Searching crystals of space group P-3m1 for a wanted transverse speed of sound

Here we search 11 crystals of space group P-3m1 for a transverse speed of sound of 4.661 km/s. The tolerance is 0.100 km/s. We calculate one candidate after the other with PET-OMat-S in UPET 0.3.1. The table below lists the mean nearest-neighbour distance for every candidate, taken from earlier calculations.

| candidate | mean nearest-neighbour distance (Å) |
|---|---|
| Sc5RuN6 | 2.225 |
| Sc2InN3 | 2.274 |
| MgCd2Se2S | 2.769 |
| Co2CuAuSn2 | 2.618 |
| CrWMo2N4 | 2.140 |
| NbMo2 | 2.769 |
| FeHgSb2 | 2.692 |
| Sc2GaN3 | 2.211 |
| Cr4WMo3N8 | 2.082 |
| Sc2AlN3 | 2.173 |
| CrAgTe2 | 2.842 |

Among crystals of space group P-3m1, a larger mean nearest-neighbour distance mostly goes with a lower transverse speed of sound, according to earlier results. That helps us pick the next candidate. Our first calculation is for CrAgTe2. It gives 1.434 km/s. This is too low, so we go to a crystal with a smaller mean nearest-neighbour distance. That is Sc5RuN6, with 2.225 Å. Its result is 4.694 km/s. It meets the target within the tolerance. We have found our crystal.